## Searching among crystals of three elements for a chosen density

Calculations with PBEsol in Quantum ESPRESSO are made one candidate at a time, to find which of 9 crystals of three elements has a density of 3.343 g/cm³, within 0.400 g/cm³. Known values of mean atomic mass for all candidates are collected below.

```
candidate  structure  mean atomic mass (u)
HfCo2Pt2      I4/mmm                   137
GeSnC2         P-4m2                    54
TiSO            Cmmm                    32
CdSiP2         I-42d                    51
NaScO2          R-3m                    25
KIn9Co2       P6/mmm                    99
Fe2CoPd         Cmmm                    69
Tl4PbI6         Pbam                   162
NiIrRu2         P2/m                   113
```

Earlier results for crystals of three elements show that those with a higher mean atomic mass mostly have a higher density as well, which helps guide the choice.

1. A calculation for CdSiP2 opens the search and yields 4.033 g/cm³.
2. Above the target, then. Next in line is TiSO, chosen for its lower mean atomic mass of 32 u, and it gives 3.805 g/cm³.
3. Since the value is above the target, NaScO2 follows, its mean atomic mass of 25 u being lower. It returns 3.576 g/cm³.

This is the crystal the search was looking for, found after three runs.